At which strain along [001] under uniaxial stress does the density of WSi2 (I4/mmm) come to 9.801 g/cm³, within 0.010 g/cm³? This is determined here by calculations with r2SCAN, carried out in the unnamed plane-wave code. Only the settings -1.5, 0, +1.5 and +3 % were available for the runs.

At 0 %, the first calculation gives a value of 9.904 g/cm³.

At this point the result is too high. It is known that stretching a crystal usually lowers its density. This points the search toward +1.5 %, where the value is 9.807 g/cm³. The value is close enough to the target, and the search ends after two runs.